We wanted to find the biaxial strain in the (10-10) plane at which the density of GaN (wurtzite) came to 6.05 g/cm³, within 0.01 g/cm³, and answered this with Tersoff calculations in LAMMPS. Calculations were limited to the settings 0, +0.8, +1.6 and +2.4 %.

We began at 0 % and obtained 6.11 g/cm³. Given a value that was too high, and given that stretching a crystal usually lowers its density, the search moved to +0.8 %. The calculation returned 6.05 g/cm³. The value was within the tolerance of the target, which ended the search.